For TiTaSi2C4 (P3m1), the strain along [0001] under uniaxial stress that gives a mean nearest-neighbour distance of 1.943 Å, within 0.001 Å, is sought with PBE calculations in GPAW. Runs can be made at -1.5, 0, +1.5 and +3 % and at no other settings.

At +1.5 %, the result is 1.962 Å. So far the result is too high, and stretching a crystal usually moves its atoms apart. The search therefore moves to 0 %: 1.952 Å. A linear estimate from the last two runs puts the target near -1.3 %. The closest setting, -1.5 %, yields 1.943 Å. This is within tolerance of the target, 1.943 Å, and the search ends after three runs.